**Finding the pressure at which MgTe (P4_2/mnm) reaches a given minimum direct gap**

At which pressure does the minimum direct gap of MgTe (P4_2/mnm) reach 3.232 eV, within 0.007 eV? r2SCAN calculations in the unnamed plane-wave code answer this. Calculations are available only at the following settings: 0, 0.5, 1 and 1.5 GPa.

Starting at 0 GPa, the value comes out as 3.086 eV. A value that is too low at an extreme setting leaves one direction open. The search moves to 0.5 GPa, which gives 3.139 eV. Drawing a straight line through the last two results puts the target near 1.38 GPa. At 1.5 GPa, the nearest setting, the value is 3.231 eV. With this value inside the tolerance, the search is complete after three runs.